Goal: a lattice parameter a of 2.8724 Å (within 0.0300 Å) for BN (wurtzite), to be reached by adjusting the share of N replaced by P. All runs used LDA in the unnamed code. Settings available for the runs: 0, 25, 50, 75 and 100 %. Nothing in between could be run.

First run at 100 %: 3.1583 Å. The result of the first run, made at an end of the range of settings, was too high. That left only the settings on one side. 75 % was tried next and gave 3.0202 Å.

A straight line through the last two runs reached the target at about 48 %. The nearest available setting was 50 %, which gave 2.8670 Å. The result lay within the tolerance, so the search stopped there.